### Pressure as a handle on the lattice parameter c of Ti4Ni4Si3Ge (Pm)

In this exercise, the pressure is varied until the lattice parameter c of Ti4Ni4Si3Ge (Pm) lies within 0.01 Å of 6.94 Å. The lattice parameter c is calculated with PBEsol in VASP. For this exercise, the available settings are limited to 0, 4, 8, 12 and 16 GPa.

The first run, at 16 GPa, gives 6.84 Å. So far the result is too low, and it is known that pressure usually shortens the lattice parameters. The search therefore continues with 12 GPa and obtains 6.87 Å. Next, a linear estimate from the last two runs gives about 2.7 GPa, so the run is made at 4 GPa. It gives 6.94 Å. With this, the result is within the tolerance and we stop after three runs.